The task is to find, among 11 crystals that contain magnesium, one whose density is 2.96 g/cm³ within 0.20 g/cm³. Calculations use PBE in VASP, one crystal at a time.

Known mean atomic masses of the candidates:

\begin{tabular}{lrr}
\hline
candidate & structure & mean atomic mass (u) \\
\hline
Mg2Ti2O3 & C2 & 27.5 \\
Mg2O5 & P-6m2 & 18.4 \\
Mg3ZnTe4 & P2 & 81.1 \\
Mg2BeS3 & Pmmm & 25.6 \\
MgCd3Se4 & P3m1 & 84.7 \\
Mg3TiN3 & P6\_3/m & 23.3 \\
MgSn4N & P4/mmm & 85.5 \\
MgSnO2 & C2/m & 43.8 \\
Mg4S & I4/mcm & 25.9 \\
Mg3CdS2 & P4/mmm & 41.6 \\
Mg3SnN2 & I4/mmm & 36.6 \\
\hline
\end{tabular}

Earlier results show a pattern for crystals that contain magnesium. Those with a higher mean atomic mass mostly also have a higher density, which guides the next pick.

1. The first candidate is Mg2O5. Its density comes out at 2.63 g/cm³.
2. The result falls short, so the search moves to a higher mean atomic mass: Mg3TiN3 (23.3 u) yields 2.84 g/cm³.

The match to 2.96 g/cm³ identifies this crystal as the one sought. Two runs were made in all.